This report follows a search among 8 crystals of three elements. The target is a refractive index at 589 nm of 2.499 within 0.050, and we calculate each candidate with LAK in VASP 6.6.1.

The following table collects the minimum direct gap of the candidates from earlier calculations.

| candidate | structure | minimum direct gap (eV) |
|---|---|---|
| MgSiO3 | Cmcm | 6.2 |
| CdGeP2 | I-42d | 1.4 |
| CuInS2 | P-4m2 | 0.5 |
| W3MoO12 | I4mm | 0.8 |
| YCuS2 | P-4m2 | 2.0 |
| SrTiO3 | cubic perovskite | 2.8 |
| MgGeP2 | I-42d | 2.2 |
| Mg2PN3 | Cmc2_1 | 5.4 |

The choice follows a trend from earlier results for crystals of three elements: where the minimum direct gap is larger, the refractive index at 589 nm is mostly lower. The search begins with MgSiO3. Its refractive index at 589 nm is 1.735. The last value lies below the target, so the next candidate needs a smaller minimum direct gap. We choose SrTiO3 (2.8 eV), which gives 2.466. This crystal is the one the search looks for, so it ends here.